For LaOs3Si2 (P6/mmm), the density depends on strain along [11-20] under uniaxial stress. The aim is a value of 12.405 g/cm³, within 0.005 g/cm³. The calculations are done with PET-OMat-S in UPET 0.3.1. The settings at which a calculation may be performed are restricted to -1, 0, +1 and +2 %.

The search begins at +1 %. There the value is 12.365 g/cm³. So far the result was too low. It is known that stretching a crystal usually lowers its density. That pointed to 0 % as the next setting. The run gave 12.402 g/cm³. The target is 12.405 g/cm³, and this is within the tolerance. We stop here.